The aim is to find the biaxial strain in the (001) plane at which the in-plane stress of KMgF3 (cubic perovskite) reaches -2.91 GPa, within 0.30 GPa. Calculations with MS2 in GPAW 26.7.0 answer this. The available runs cover the settings -1.6, -0.8, +0.8 and +1.6 %. No other setting can be run.

The initial setting is +0.8 %. It gives 1.29 GPa. It is known that more stretching needs more tensile stress. With the current value too high, this fixes the side on which the next setting lies. The run at -1.6 % gave -2.91 GPa. This result lies within the tolerance, so the search ends here.